### Which biaxial strain in the (0001) plane brings the mean nearest-neighbour distance of Ti3SiC2 (P6_3/mmc) to a set value?

For Ti3SiC2 (P6_3/mmc), find the biaxial strain in the (0001) plane that gives a mean nearest-neighbour distance of 2.2164 Å, to within 0.0010 Å. You compute each setting with MACE-MPA-0 in MACE. You can run the calculation only at 0, +0.8, +1.6 and +2.4 %.

Run one uses 0 % and returns 2.2084 Å. The current value is too low. From physics we know that stretching a crystal usually moves its atoms apart, so +1.6 % is the sensible next choice. It yields 2.2230 Å. The last two runs, joined by a straight line, suggest about +0.88 %. The closest available choice is +0.8 %, and it yields 2.2157 Å. With 2.2157 Å at +0.8 %, the target is met, and the search ends after three runs.